Sought is the strain along [010] under uniaxial stress at which Al4GaP5 (Imm2) has a minimum direct gap of 1.893 eV, within 0.004 eV. Calculations with r2SCAN in the unnamed plane-wave code are used. Only -1, -0.5, 0, +0.5 and +1 % are supported as settings for new runs.

Starting at 0 %, the result is 1.945 eV. The value is too high. To find which way to go, a run at +0.5 % is made, giving 1.920 eV.

A straight line through the last two runs reaches the target at about +1.04 %. The nearest available setting is +1 %, which gives 1.893 eV. With this, 1.893 eV is matched within the tolerance after three runs, and the search is closed.

Listed below are all of the runs mentioned, in the order in which they were performed.

```
strain (%),minimum direct gap (eV)
0,1.945
0.5,1.920
1,1.893
```